We ask which of 9 crystals of space group P3m1 has a volume per atom of 15.485 Å³, within 0.600 Å³. The volume per atom is calculated with PBEsol in Quantum ESPRESSO, one candidate at a time.

Each candidate's mean atomic mass, known beforehand, appears in the table below.

| candidate | mean atomic mass (u) |
|---|---|
| Mg7CdTe2S6 | 45.6 |
| Ta3Nb3CN2 | 95.7 |
| InBAs2 | 68.9 |
| AlB2As2P | 38.2 |
| Mg2Hg4Te3Se3 | 122.6 |
| AlGa2N3 | 34.7 |
| SiGe3 | 61.5 |
| InCuTe2 | 108.4 |
| SiGeSn2 | 84.5 |

Among crystals of space group P3m1, a higher mean atomic mass has mostly gone together with a larger volume per atom in earlier results, and the search makes use of this.

For AlGa2N3, the first candidate, the calculated volume per atom is 11.079 Å³.

As the value is too low, the next candidate should have a higher mean atomic mass. For SiGe3, with 61.5 u, the calculation gives 21.961 Å³.

The last two results, joined by a straight line, point to a mean atomic mass of about 45.6 u. We take Mg7CdTe2S6, whose mean atomic mass of 45.6 u is closest, and obtain 25.182 Å³.

For Mg7CdTe2S6, the value moved the wrong way despite its mean atomic mass, which shows that other factors play a part. The search goes on. Being above the target, this result leads us to AlB2As2P, which has a lower mean atomic mass of 38.2 u. The calculation returns 15.755 Å³.

This crystal is therefore the one being looked for, and the search stops.